Calculations with LDA, run in VASP 6.6.1, are used here to find the thickness of a film with (10-10) faces that brings the ionisation energy of InSb (wurtzite) to 5.02 eV within 0.02 eV. Here the choice is restricted: a run can be set up at 3.9, 7.9, 11.8 and 15.7 Å, but nowhere else.

At 11.8 Å, the starting point, the result is 4.70 eV. That is too low, and one run does not show which way to go, so a second run is made at 3.9 Å. It gives 5.02 eV. That meets the target within the tolerance, so no further runs are needed.